Using the unnamed code with PBEsol, we search for the thickness of a film with (11-20) faces at which the electron affinity of CaCu2S2 (P-3m1) equals 2.76 eV, allowing 0.01 eV. Runs can be performed at 3.8, 7.7, 11.5 and 15.4 Å, but not at any intermediate setting.

We start at 7.7 Å, which gives 2.72 eV. This is too low, and one run does not show which way to go, so we try 15.4 Å, which gives 2.78 eV. The target lies between the results at 7.7 Å and 15.4 Å, so we try 11.5 Å in between, which gives 2.76 eV. That result meets the target of 2.76 eV within the tolerance, and we stop after three runs.